The task is to find, among 11 crystals that contain aluminium, a crystal whose mean nearest-neighbour distance is 2.6745 Å within 0.0300 Å. Each candidate is calculated in turn with LDA, using VASP 6.6.1. The mean atomic mass of each candidate is already known and is given in the table below.

| candidate | structure | mean atomic mass (u) |
|---|---|---|
| AlAg2Sn | P-6m2 | 90.4 |
| Al4Ni3Pt | Cmmm | 59.9 |
| ScAlO3 | C2/m | 24.0 |
| Al6SbAs5 | P3m1 | 54.9 |
| ScAl2InAs4 | P3m1 | 64.2 |
| AlB3AsN3 | P3m1 | 22.0 |
| Al3Cu2Rh | P4/mmm | 51.8 |
| Y2Sc4AlInN8 | Fmmm | 38.2 |
| Al3Ga2As5 | R3m | 59.5 |
| Al2Ga2Se3S | P3m1 | 57.8 |
| Al2Ga2InAs5 | Imm2 | 68.3 |

For crystals that contain aluminium, earlier results indicate that the mean nearest-neighbour distance is mostly larger where the mean atomic mass is higher. We let this steer the search.

Starting with Al4Ni3Pt, the calculation gives 2.4827 Å. The result is below the target. The next candidate should have a higher mean atomic mass, and Al2Ga2InAs5, at 68.3 u, gives 2.4575 Å. The value for Al2Ga2InAs5 lies further from the target than before. The mean atomic mass is evidently not all that counts, and we proceed. Since the value is too low, we choose AlAg2Sn, with a higher mean atomic mass of 90.4 u, and obtain 2.6825 Å. That matches the target of 2.6745 Å, so this crystal is the one sought.